# Setting the band gap of RbBr (rock salt) by isotropic strain

This section determines the isotropic strain at which RbBr (rock salt) has a band gap of 4.16 eV, within 0.01 eV, using PBE in the unnamed code. Runs are restricted to -3, -2.5, -2, -1.5, -1, -0.5, 0, +0.5, +1, +1.5, +2 and +3 %, and no intermediate settings can be computed.

With the first setting, -0.5 %, the value is 4.23 eV. The result exceeds the target. To find which way to move, a second run is made at -1 %, with 4.26 eV. From a linear estimate through the last two runs, the target lies at about +0.67 %. The closest setting, +0.5 %, gives 4.16 eV. Since the result falls within the tolerance of the target, the search ends.